This section searches 12 crystals of three elements for a density of 6.377 g/cm³, with a tolerance of 0.200 g/cm³. The calculations use PBE in VASP 6.6.1 and proceed candidate by candidate.

We know the mean atomic mass of all candidates beforehand. It is given in the table.

| candidate | mean atomic mass (u) |
|---|---|
| NaInO2 (P4mm) | 42.45 |
| AlTlBi2 (P4/mmm) | 162.33 |
| Zn5CuO6 (P-4m2) | 40.54 |
| Ga2SbN (P-4m2) | 68.80 |
| NbSbTe8 (P422) | 123.55 |
| NbTeS (F-43m) | 84.19 |
| PdWSi (Pnma) | 106.12 |
| TiTaMo6 (P4/mmm) | 100.56 |
| TlPbBr3 (Pnma) | 130.26 |
| Cu2GeSe3 (Imm2) | 72.77 |
| Ca3BiP (P-6m2) | 72.04 |
| Cu2SbBr (R-3m) | 82.19 |

In earlier results for crystals of three elements, the mean atomic mass and the density mostly rise together, so a higher mean atomic mass points to a higher density. This rule informs the choice.

The search starts with Ca3BiP. The result is 3.247 g/cm³. This is too low, so a crystal with a higher mean atomic mass comes next. It is NbSbTe8, with a mean atomic mass of 123.55 u, and it gives 5.885 g/cm³. A straight line through the last two results puts the target at a mean atomic mass of about 133.16 u. Among the remaining candidates, TlPbBr3 comes nearest with 130.26 u, and it gives 5.953 g/cm³. The next candidate, AlTlBi2, has a higher mean atomic mass of 162.33 u, since the last result was too low. It gives 9.220 g/cm³. The search ends without a match. On the results so far and the rule that guided the search, the wanted crystal should have a mean atomic mass between 130.26 u and 162.33 u. None of the untried candidates lies in that range. The closest result was that of TlPbBr3, at 5.953 g/cm³.